**Reaching a wanted minimum direct gap in GaInS2 (single layer) by adjusting the biaxial strain in its plane**

For GaInS2 (single layer), we look for the biaxial strain in its plane that brings the minimum direct gap to 1.59 eV, allowing a deviation of 0.04 eV, and we do so by running PW91 calculations in GPAW 26.7.0. All crystal structures had first been relaxed with PBEsol, and the calculations were then carried out on those structures. Here the choice is limited: a run can be performed at -3, -1.5, 0, +1.5 and +3 %, and at no other setting.

At 0 %, the first calculation gives a value of 2.18 eV. Since the result is too high and one point does not reveal the direction, we try −1.5 % next and obtain 2.38 eV. A linear estimate from the last two runs places the target near +4.4 %. The nearest setting we can use is +3 %, and there the calculation gives 1.59 eV. This meets the target of 1.59 eV within the tolerance, which brings the search to an end.